For MgCd2HgSe4 (I-42m), the aim is a maximum zone-centre phonon frequency without LO shift of 263.1 cm⁻¹ within 1.0 cm⁻¹. The biaxial strain in the (001) plane is varied, and each setting is calculated with HSE06 in the unnamed code. Only the settings -2.4, -1.2, 0, +1.2 and +2.4 % were available for the runs.

The initial setting is 0 %, and it gives 278.0 cm⁻¹. The first value is too high. A run at +1.2 % is needed to establish the direction, and it gives 270.7 cm⁻¹. Drawing a straight line through the two most recent points gives roughly +2.4 % for the target. The closest setting we can use is +2.4 %, and it yields 263.3 cm⁻¹. Since this matches the target of 263.1 cm⁻¹ within the tolerance, no further runs are needed.